Which of 11 gold-doped crystals has a change in volume per atom of 3.0 %, to within 0.1 %? To answer this, the change in volume per atom is calculated candidate by candidate with PET-OMat-S, using UPET 0.3.1.

The table below gives, for each candidate, the distance to the site's neighbours obtained in earlier calculations.

```
candidate   crystal structure                      defect  mean distance to neighbours (Å)
Mg2ZnO3                  C2/m  Au-doped, cell of 36 atoms                           2.3041
TaCo4Mo                 F-43m  Au-doped, cell of 24 atoms                           2.4756
NiCuSi           half-Heusler  Au-doped, cell of 24 atoms                           2.4569
TaPd3                  I4/mmm  Au-doped, cell of 36 atoms                           2.8262
Cu2ZnSnS4                 I-4  Au-doped, cell of 32 atoms                           2.4929
Li6ZnCd                  R-3m  Au-doped, cell of 32 atoms                           2.9265
TiPtGe           half-Heusler  Au-doped, cell of 24 atoms                           2.6423
Bi2SeO2                I4/mmm  Au-doped, cell of 25 atoms                           2.5706
ZnCdSi2As4                I-4  Au-doped, cell of 64 atoms                           2.5519
MnNiHO3                Cmc2_1  Au-doped, cell of 24 atoms                           2.1860
MgSe              zinc blende  Au-doped, cell of 54 atoms                           2.6507
```

Earlier results for gold-doped crystals show that those with a larger distance to the site's neighbours mostly have a smaller change in volume per atom, and this guides the choice of the next candidate.

The first candidate is Au-doped Li6ZnCd, for which the change in volume per atom comes out as -1.6 %. The result is below the target, so we continue with Au-doped Cu2ZnSnS4, a candidate with a smaller distance to the site's neighbours (2.4929 Å), and obtain 1.7 %. By a straight line through the last two results, the target lies near a distance to the site's neighbours of 2.3221 Å. Au-doped Mg2ZnO3 comes closest among the rest (2.3041 Å) and gives 3.0 %. Since the value falls inside the tolerance, the search ends here with this crystal as the one sought.